### The volume per atom we want: a search through crystals of space group Cm

The task is to find, among 12 crystals of space group Cm, one whose volume per atom is 9.4 Å³, within 0.8 Å³. I calculate candidates one by one with PBE in VASP. For each candidate, the mean atomic mass is already known. The table gives it.

```
candidate     mean atomic mass (u)
AlGa4InN6                    42.06
Ga3In2Sb2As3                 90.71
Ga2In3As2P3                  72.67
MgBe3O4                      14.42
ReWP4                        82.32
YAlGaN3                      37.94
Mg2SiGeO6                    24.53
TaNbN2                       75.47
Mg5Te3Se2                    66.23
GaInSbN                      80.08
Al6Sb5P                      66.81
Cr2WMoN4                     54.98
```

I let earlier results for crystals of space group Cm guide the choice. In those, the volume per atom is mostly larger where the mean atomic mass is higher.

First comes ReWP4. Its volume per atom is 14.7 Å³.

The value is too high. Next is Al6Sb5P, with a lower mean atomic mass of 66.81 u, and it gives 28.4 Å³.

Al6Sb5P breaks the rule of thumb and lands further from the target. The mean atomic mass is only part of it. Since the result lies above the target, I pick MgBe3O4, whose mean atomic mass is lower at 14.42 u. It gives 8.3 Å³.

The linear estimate from the last two results points to a mean atomic mass of about 17.29 u. Mg2SiGeO6 is nearest among those left, with 24.53 u, and comes out at 10.0 Å³.

This meets the target 9.4 Å³ within the tolerance, and the search ends with this crystal.